The search determines the strain along [001] under uniaxial stress at which the mean nearest-neighbour distance of ZnCdO2 (P4/mmm) reaches 2.238 Å to within 0.001 Å, using r2SCAN calculations in the unnamed code. Values exist only at 0, +1.2, +2.4 and +3.6 %, with no intermediate settings.

The first run, at 0 %, gives 2.257 Å. With the first run at the end of the range already too high, the remaining candidates lie on one side. Of these, +2.4 % comes next and gives 2.246 Å. By a straight line through the two latest runs, the target lies at about +4.1 %, so +3.6 % is next, giving 2.238 Å. The target is reached at +3.6 %, with 2.238 Å, after three runs.